The defect formation energy of 8 gallium vacancies in crystals that contain nitrogen is calculated one by one with r2SCAN in VASP until one comes to 2.7 eV within 0.2 eV.

Earlier calculations provide the maximum shift of a host atom for all candidates, as shown here.

| candidate | crystal structure | defect | max. shift of a host atom (Å) |
|---|---|---|---|
| Sc3AlGaN5 | I4mm | Ga vacancy, cell of 49 atoms | 0.27 |
| ScGaN2 | R-3m | Ga vacancy, cell of 27 atoms | 0.15 |
| Ga3InN4 | P3m1 | Ga vacancy (site 3 of 3), cell of 31 atoms | 0.23 |
| AlGaPN | P3m1 | Ga vacancy, cell of 35 atoms | 0.46 |
| Ga8As7N | R3 | Ga vacancy (site 3 of 4), cell of 31 atoms | 0.80 |
| Ga5As3N2 | Imm2 | Ga vacancy (next to 4 As), cell of 29 atoms | 0.41 |
| GaAlN2 | P3m1 | Ga vacancy (site 2 of 2), cell of 31 atoms | 0.20 |
| Al2GaInN4 | I-4 | Ga vacancy, cell of 39 atoms | 0.27 |

Earlier results for gallium vacancies in crystals that contain nitrogen show that those with a larger maximum shift of a host atom mostly have a lower defect formation energy. This trend guides the choice of candidates, and it applies only to gallium vacancies in crystals that contain nitrogen. The first candidate is the Ga vacancy in Sc3AlGaN5, with a defect formation energy of 4.1 eV. The next candidate, the Ga vacancy in Ga5As3N2, has a larger maximum shift of a host atom of 0.41 Å and gives 2.7 eV. With this result the crystal meets the target of 2.7 eV, after two runs in all.